YFe2 (P6_3/mmc): finding the biaxial strain in the (0001) plane that gives the wanted maximum atomic spin moment

The maximum atomic spin moment of YFe2 (P6_3/mmc) should come to 1.872 μB (tolerance 0.007 μB). The biaxial strain in the (0001) plane is varied, and each setting is calculated with PBE in FLEUR MaX-R8.1. Relaxation of the structures was done separately, with PBEsol, before the runs listed here. Calculations are limited to 0, +0.75, +1.5 and +2.25 %.

Beginning with 0 %, the value comes out at 1.784 μB.

With the first run at the end of the range and the result too low, the search can only go one way. +0.75 % comes next and gives 1.826 μB.

Drawing a straight line through the two latest results points to roughly +1.57 %. At +1.5 %, the nearest setting, the value is 1.875 μB.

Close enough to 1.872 μB. Stopped after three runs.